The aim is to find the strain along [100] under uniaxial stress at which the uniaxial stress of ZrTa3C4 (C2/m) equals 2.418 GPa to within 0.500 GPa. Calculations were performed with PET-OMAD-S in UPET. Within this data set, the setting takes the values -1.6, -0.8, +0.8 and +1.6 % only.

Starting at -0.8 %, the calculation gives -2.471 GPa.

It is known that more stretching needs more tensile stress. As the value so far is too low, the next run used +1.6 % and yielded 4.981 GPa.

The last two results, connected by a straight line, meet the target at about +0.77 %. At +0.8 %, the closest available setting, the result is 2.459 GPa.

With this result inside the tolerance, the search is complete. It required three runs.